We searched for the biaxial strain in the (0001) plane that brought the Fermi velocity of AuPd (R-3m) to 5.379 ×10⁵ m/s, within 0.010 ×10⁵ m/s, using r2SCAN calculations in VASP 6.6.1. Calculations were possible only at 0, +0.8, +1.6 and +2.4 %, so the search was restricted to these settings.

A first run was made at 0 %. It gave 5.476 ×10⁵ m/s.

The first result, obtained at the end of the available range, was too high. Only one direction was left to search, and +0.8 % was tried next. It gave 5.377 ×10⁵ m/s.

This was within the tolerance, and the search ended there.

From interpolation between the runs, the setting for exactly 5.379 ×10⁵ m/s was estimated at about +0.784 %.